Finding the pressure that gives CdTe (zinc blende) the wanted density

I want to find the pressure at which the density of CdTe (zinc blende) reaches 5.681 g/cm³, within 0.030 g/cm³, using AM05 calculations in SIESTA. Runs are possible at 0, 1, 2, 3 and 4 GPa and at no other setting.

First setting tried: 3 GPa. Result: 6.051 g/cm³. Result is too high. From physics, pressure raises the density. Next I ran 2 GPa, and it gave 5.933 g/cm³. Drawing a straight line through the last two points puts the target near −0.1 GPa. At 0 GPa, the nearest available, the result is 5.665 g/cm³. Good enough: the result is within tolerance, and I made three runs in total.